This page tracks a search for the strain along [100] under uniaxial stress that brings the band gap of Cu2SiS3 (Cmc2_1) to 1.557 eV within 0.004 eV, with each run done in the unnamed code at the r2SCAN level. Only the settings -2, -1, 0, +1 and +2 % are available for runs, so the search is limited to these.

The search begins at +2 %, where the value is 1.571 eV. Since the extreme setting we began with gave a value that was too high, the search could only proceed in one direction. Running 0 % next gave 1.538 eV.

A linear estimate based on the last two runs suggests about +1.2 %, so the next run is at +1 %, which comes out at 1.558 eV. With that, the result sits within the tolerance of the target, and the search closes after three runs.

Here is the full list of runs from this page, kept in the order we ran them.

| strain (%) | band gap (eV) |
|---|---|
| 2 | 1.571 |
| 0 | 1.538 |
| 1 | 1.558 |